This entry identifies which of 11 crystals that contain carbon has a formation energy of 0.56 eV/atom, within 0.06 eV/atom. It calculates the formation energy for one candidate at a time with PBE in GPAW 26.7.0.

Each candidate already has a calculated volume per atom from earlier work, listed here:

| candidate | volume per atom (Å³) |
|---|---|
| HfAl4C4 (P-3m1) | 11.89 |
| HfAlC2 (P-6m2) | 13.54 |
| Ta2Nb2CN3 (P-6m2) | 11.06 |
| Ge3Sn5C2 (Cm) | 23.66 |
| BaCd2TeC (P3m1) | 26.47 |
| Si5Ge3SnC3 (P3m1) | 16.82 |
| TaNb2VC2 (Cm) | 13.37 |
| SnC (Cm) | 18.54 |
| GePb2C (P6_3mc) | 25.72 |
| GeSn3C2 (P3m1) | 20.31 |
| SiGe2C (R3m) | 16.33 |

In earlier results for crystals that contain carbon, the formation energy is mostly higher when the volume per atom is larger. The candidates are chosen with this in mind.

A calculation for TaNb2VC2, the first candidate, gives a formation energy of -0.54 eV/atom. The result falls short of the target. The search moves to a larger volume per atom and takes Ge3Sn5C2 (23.66 Å³), which gives 0.54 eV/atom. This crystal is the one the search looks for, so the search stops here.